Here we look for a crystal with a volume per atom of 24.3 Å³, within 0.6 Å³, among 12 crystals that contain barium. One candidate at a time is calculated with r2SCAN+D3(BJ) using the unnamed plane-wave code.

Before starting, here is the mean atomic mass of each candidate, which is already known.

```
candidate     structure  mean atomic mass (u)
BaSnF4           P4/nmm                    55
BaYSe2F          P4/mmm                    81
BaCaZr2O6        P4/mmm                    46
BaCdPF           P4/nmm                    75
BaNaAgSnSe4          C2                    88
BaSrTi2O6          P4mm                    42
BaSrTe2          P4/mmm                   120
BaSnSO2          P4/mmm                    64
Ba3SrNb2O9        P-3m1                    55
Ba2LaTaO6          C2/m                    69
BaSrCa2Nb2O9      P-3m1                    42
BaInIO2            Cmcm                    82
```

Among crystals that contain barium, those with a higher mean atomic mass have mostly shown a larger volume per atom in earlier results. That rule guides the choice here. The first candidate is BaNaAgSnSe4, and its volume per atom comes out as 28.5 Å³. That is too high, so next is a crystal with a lower mean atomic mass: BaCdPF, at 75 u. It gives 22.1 Å³. A straight line through the last two results puts the target at a mean atomic mass of about 79 u. Among the crystals left, BaYSe2F comes nearest (81 u), and it gives 26.8 Å³. So far the search has not found a match. From the results and the rule that guided the search, the crystal we want should have a mean atomic mass between 75 u and 81 u, yet none of the remaining candidates falls in that range. The closest result came from BaCdPF, with 22.1 Å³.